Runs in SIESTA 5.4.2 with PBE are used to find the biaxial strain in the (001) plane at which the volume per atom of TiVO4 (Pmc2_1) comes to 15.7 Å³, to within 0.1 Å³. No setting other than -1, 0, +1 and +2 % can be run.

At 0 %, the first calculation gives 16.2 Å³. -1 % is tried next because the value so far is too high and stretching a crystal usually gives it more volume. The result is 15.7 Å³. This lies close enough to the target of 15.7 Å³, and the search stops after two runs.